Calculations with PET-MAD-S 1.6 in UPET are made one candidate at a time to find which of 8 crystals of four elements has a Young's modulus of 63.84 GPa, within 7.00 GPa. The volume per atom of each candidate is known from earlier calculations and is listed below.

| candidate | structure | volume per atom (Å³) |
|---|---|---|
| Ba2ZnAsN | P2_1/m | 26.0 |
| AlGa2SbP2 | P3m1 | 23.0 |
| Sr2CdSe2F2 | P-4m2 | 22.4 |
| NbVCO | P3m1 | 10.1 |
| Rb4NbGaF12 | P-3m1 | 17.1 |
| CsTlBrF | P4mm | 36.2 |
| NbVCN | P-6m2 | 11.7 |
| Ga2InSbP2 | P3m1 | 24.6 |

The choice of candidates follows a trend seen in earlier results for crystals of four elements, where a larger volume per atom mostly goes with a lower Young's modulus.

The calculation for Sr2CdSe2F2, chosen first, gives a Young's modulus of 73.05 GPa.

With the result too high, the search turns to a larger volume per atom. AlGa2SbP2, with 23.0 Å³, gives 98.93 GPa.

Contrary to expectation, AlGa2SbP2 gave a result further from the target, so the volume per atom is not the sole determinant. The search proceeds. Since the value exceeds the target, a crystal with a larger volume per atom is chosen next. This is Ba2ZnAsN, at 26.0 Å³, which gives 65.00 GPa.

The search ends here, since this crystal meets the target within the tolerance.